**Selecting from crystals of space group I4/mcm by formation energy**

The aim is to find, among 13 crystals of space group I4/mcm, a crystal whose formation energy is 0.4350 eV/atom within 0.1000 eV/atom. Each candidate is calculated in turn with MACE-MPA-0 in MACE 0.3.16.

The known mean atomic masses of the candidates are listed below.

```
candidate  mean atomic mass (u)
Ca3TiO5                   27.57
RuPbO3                    71.25
Al2Au                     83.64
Ba3AlO5                   57.66
Ba2Mg                     99.66
BaZrO3                    55.31
Zr2Si                     70.18
GaInSe2                   85.62
Hf2Ni                    138.56
GaBiO3                    65.34
NaGaSe2                   62.66
InP                       72.90
Co2Ir                    103.36
```

For crystals of space group I4/mcm, earlier results show that the formation energy is mostly higher when the mean atomic mass is higher, so the next candidate is chosen with that in mind.

BaZrO3 comes first. Its formation energy is −3.3813 eV/atom. Since the value is too low, Co2Ir follows, with its higher mean atomic mass of 103.36 u. The result is 0.4079 eV/atom. Co2Ir gives 0.4079 eV/atom, close enough to 0.4350 eV/atom, after two runs in all.